## The bulk modulus of crystals that contain aluminium and the closest match to a target

Among 9 crystals that contain aluminium, which one reaches a bulk modulus of 27 GPa within 5 GPa? PBEsol calculations in the unnamed plane-wave code test one candidate at a time. The table gives the volume per atom of the candidates, known from earlier calculations.

```
candidate          volume per atom (Å³)
Al7Pt (Fm-3m)                     15.39
Al3NiCu2 (P4/mmm)                 12.45
TaNbAl6 (C2/m)                    15.62
TiAl2Ru (F-43m)                   14.16
GaAlSb2 (Pmn2_1)                  28.83
Al3InN4 (P-43m)                   11.58
AlGaTeS2 (Cc)                     25.04
Sc5AlN6 (C2/m)                    10.72
LiAlS2 (I-42d)                    19.56
```

For crystals that contain aluminium, earlier results link a larger volume per atom to a lower bulk modulus in most cases. The choice of the next candidate follows this trend.

First comes Al3NiCu2. Its bulk modulus is 145 GPa. Too high, so the search moves to a larger volume per atom. The choice is AlGaTeS2, with 25.04 Å³, which gives 28 GPa. This crystal meets the target of 27 GPa within the tolerance and is the one that was looked for.